Calculations with PET-OMat-S in UPET 0.3.1, performed for one candidate at a time, were used to find which of 12 crystals that contain yttrium has a Young's modulus of 311.30 GPa, within 10.00 GPa.

The formation energy of each candidate, known from earlier calculations, is listed in the following table.

| candidate | structure | formation energy (eV/atom) |
|---|---|---|
| YScGaInN4 | P2/m | -0.80 |
| YScIr4 | F-43m | -0.78 |
| ErYCdHg | F-43m | -0.41 |
| YCd2Si2 | P-3m1 | -0.18 |
| YSc2Al3N6 | Cm | -1.43 |
| Ca3Y3Sn2 | Pmmm | -0.37 |
| YSc2N3 | C2/c | -1.86 |
| YScInN3 | P3m1 | -1.13 |
| YAl3NiPd | P6_3/mmc | -0.73 |
| YGa3 | Cu3Au type | -0.52 |
| YScN2 | P4/mmm | -1.80 |
| YNi3 | Cu3Au type | -0.23 |

The choice of the next candidate was based on earlier results for crystals that contain yttrium, in which a higher formation energy mostly accompanies a lower Young's modulus.

With YGa3 as the first candidate, the Young's modulus is 81.99 GPa. Being too low, the value calls for a lower formation energy. For YSc2N3, with -1.86 eV/atom, the result is 318.41 GPa. With this result within the tolerance, the crystal meets the target of 311.30 GPa, and no further candidates were examined.